This brief records a search among 10 films that contain copper for a work function of 6.00 eV (tolerance 0.05 eV). Each candidate is calculated in turn with GPAW 26.7.0 at the LDA level. Earlier calculations provide the mean nearest-neighbour distance for every candidate, as given in the following table.

| candidate | crystal structure | film | mean nearest-neighbour distance (Å) |
|---|---|---|---|
| Ga2Cu(001) | P4/mmm | 17.3 Å | 2.5372 |
| ZnCu(11-20) | R-3m | 3.9 Å | 2.4654 |
| CuS2(001) | Pa-3 | 8.6 Å | 2.1357 |
| Al2CoCu(110) | P4/mmm | 4.0 Å | 2.4473 |
| NiCu(0001) | – | 8 Å, Cu at the surface | 2.4188 |
| MgCuO2(001) | – | 8 Å, Cu at the surface | 2.0813 |
| Be3Cu(001) | C2/m | 19.3 Å | 2.1772 |
| InCoCuAu(110) | F-43m | 4.3 Å | 2.5484 |
| CuO(10-10) | wurtzite | 5.4 Å | 1.8042 |
| CuBiSeO(100) | P4/nmm | 5.8 Å | 2.2772 |

Earlier results for films that contain copper show that those with a larger mean nearest-neighbour distance mostly have a smaller work function. This relation guides the choice of the next candidate.

CuS2(001) is calculated first. Its work function is 5.38 eV.

Being too low, the last result points to a smaller mean nearest-neighbour distance. CuO(10-10), with 1.8042 Å, is calculated next and gives 6.00 eV.

This crystal therefore meets the requirement, and the search concludes after two runs.